The question was which of 11 gallium-doped crystals had a maximum gap near the Fermi level of 1.908 eV, within 0.100 eV. We calculated the maximum gap near the Fermi level one candidate at a time, with HSE06 in VASP. Earlier calculations gave the change in volume per atom of each candidate. The table lists them.

```
candidate   crystal structure                      defect  change in volume (%)
MgO                 rock salt  Ga-doped, cell of 32 atoms                 2.091
Mg2C             antifluorite  Ga-doped, cell of 24 atoms                -0.961
InAgSe2                 I-42d  Ga-doped, cell of 40 atoms                -1.184
BN                zinc blende  Ga-doped, cell of 54 atoms                 3.168
SiC2N4                  Pn-3m  Ga-doped, cell of 56 atoms                 0.737
AlAgO2               P6_3/mmc  Ga-doped, cell of 32 atoms                 1.170
AgInTe2                 P-4m2  Ga-doped, cell of 32 atoms                -1.264
Cu2HgSiTe4              I-42m  Ga-doped, cell of 40 atoms                -0.053
GeN2                     Pa-3  Ga-doped, cell of 24 atoms                 1.065
AlCdAsSe                  R3m  Ga-doped, cell of 28 atoms                 0.115
MgSiP2                  I-42d  Ga-doped, cell of 64 atoms                 0.454
```

Among gallium-doped crystals, a larger change in volume per atom had mostly gone with a larger maximum gap near the Fermi level in earlier results. We used this to choose.

The search began with Ga-doped Mg2C, which gave 1.298 eV.

Too low. The next candidate needed a larger change in volume per atom. Ga-doped Cu2HgSiTe4 had -0.053 % and gave 0.614 eV.

This time the rule of thumb failed. Ga-doped Cu2HgSiTe4 was further from the target. So change in volume per atom was not all that counted, and we continued. Next, Ga-doped GeN2 was chosen for its larger change in volume per atom of 1.065 %, since the previous value was too low. It yields 3.536 eV.

We drew a straight line through the last two results. It reached the target at a change in volume per atom of about 0.442 %. The closest remaining candidate was Ga-doped MgSiP2 (0.454 %). It gave 1.856 eV.

That was within the tolerance, so this crystal was the one sought. No more crystals were tried.